Crystals of three elements screened for a given bulk modulus

The task was to find which of 12 crystals of three elements had a bulk modulus of 153 GPa, within 6 GPa. The bulk modulus was calculated with PBE in VASP for one candidate at a time.

The volume per atom of each candidate was already known from earlier calculations and is listed below.

| candidate | structure | volume per atom (Å³) |
|---|---|---|
| LuSc2N3 | Immm | 12.2 |
| V2Pb2O7 | Fd-3m | 12.6 |
| AlInAs2 | R3m | 26.4 |
| InTlTe2 | I4/mcm | 34.7 |
| GaAuO2 | P6_3/mmc | 12.5 |
| NaAgCl2 | P4/mmm | 22.4 |
| Ba4Se3S | Pm-3m | 36.0 |
| Ga3SbAs2 | I-4m2 | 25.8 |
| GaIn2N3 | P-3m1 | 11.9 |
| Sr4As2O | I4/mmm | 28.0 |
| HgCdTe2 | R3m | 36.6 |
| InNi4Sb | P-6m2 | 14.1 |

The choice of the next candidate followed earlier results for crystals of three elements, in which a larger volume per atom was mostly accompanied by a lower bulk modulus.

First, Ba4Se3S was calculated, giving a bulk modulus of 37 GPa. The value fell short of the target, so the search turned to a crystal with a smaller volume per atom, InNi4Sb at 14.1 Å³. The result was 144 GPa. Drawing a straight line through the last two results gave a volume per atom of about 12.3 Å³ for the target. We chose LuSc2N3, whose volume per atom of 12.2 Å³ was nearest among those left, and obtained 188 GPa. A linear estimate from the last two results placed the target near a volume per atom of 13.7 Å³. The closest remaining candidate was V2Pb2O7 (12.6 Å³), which gave 153 GPa. That result matched 153 GPa within the tolerance, so the search stopped after four runs.